### Tuning the maximum zone-centre vibration frequency of SrSe (rock salt) by share of Sr replaced by Ca

The question is which share of Sr replaced by Ca brings the maximum zone-centre vibration frequency of SrSe (rock salt) to 149.5 cm⁻¹, within 3.0 cm⁻¹. Each run uses PBEsol in Quantum ESPRESSO. The search is limited to runs at 0, 25, 75 and 100 %.

The first run, at 25 %, gives 160.9 cm⁻¹.

That is too high, and one run does not show which way to go. A second run at 0 % gives 149.3 cm⁻¹.

That is close enough to 149.5 cm⁻¹, within tolerance, so no further run is made.